# Selection of a crystal with a given shear modulus from crystals that contain molybdenum

Which of 10 crystals that contain molybdenum has a shear modulus of 112 GPa, within 3 GPa? The shear modulus is calculated with PBEsol in the unnamed plane-wave code, one candidate at a time.

Earlier calculations have given the formation energy for every candidate. These values are collected below.

```
candidate,formation energy (eV/atom)
WMoSi3Ge (Amm2),-0.410
RhIrMo6 (P-4m2),-0.059
Nb2Fe3Mo (R-3m),-0.107
AlRu2Mo (P4/mmm),-0.264
Ti3Mo3P4C2 (P-3m1),-0.686
Ta2NbWMo2 (Cmm2),-0.084
NbRu4Mo (C2/m),0.158
VMo7C4 (P3m1),-0.202
Ti2VMoN2 (Imm2),-1.075
Ti2NbMoN4 (Cmmm),-1.323
```

In earlier results for crystals that contain molybdenum, the formation energy and the shear modulus mostly change in opposite directions: a higher formation energy is accompanied by a lower shear modulus. The choice of candidates follows this trend.

1. The first crystal calculated is WMoSi3Ge, with a shear modulus of 184 GPa.
2. Too high a value calls for a higher formation energy, and NbRu4Mo, with 0.158 eV/atom, is calculated next, yielding 78 GPa.
3. By a straight line through the last two points, the target lies near a formation energy of -0.024 eV/atom. RhIrMo6, with -0.059 eV/atom, comes closest and gives 113 GPa.

This crystal is accordingly taken as the one that was looked for, and no further crystals are examined.